Task: find which of 12 crystals of space group Pmn2_1 had a minimum direct gap of 3.1 eV, within 0.2 eV. The minimum direct gap was calculated with HSEsol in VASP, one candidate at a time. Structures used here came from an earlier relaxation with PBEsol.

The table gives the known mean atomic mass of every candidate.

| candidate | mean atomic mass (u) |
|---|---|
| Li3SbO4 | 25.82 |
| GaInP2 | 61.62 |
| LiCuCl2 | 35.35 |
| AlGaO3 | 28.94 |
| GaInS2 | 62.17 |
| LiCuBr2 | 57.57 |
| Cu2ZnSnS4 | 54.93 |
| Ga2AsP | 61.34 |
| Li3AsO4 | 19.97 |
| Li3BiO4 | 36.72 |
| Li3PO4 | 14.47 |
| In2AsP | 83.88 |

Earlier results for crystals of space group Pmn2_1 showed that those with a higher mean atomic mass mostly had a smaller minimum direct gap. This guided the choice of candidates.

First candidate: Li3PO4. Its minimum direct gap came out as 8.0 eV. The last result was above the target. Next was GaInS2, chosen for its higher mean atomic mass of 62.17 u, and it gave 2.6 eV. Fitting a straight line to the last two results pointed to a mean atomic mass of about 57.75 u. Next was LiCuBr2, with 57.57 u, the nearest available. Result: 3.1 eV. The value fell within the tolerance, so the search ended with this crystal.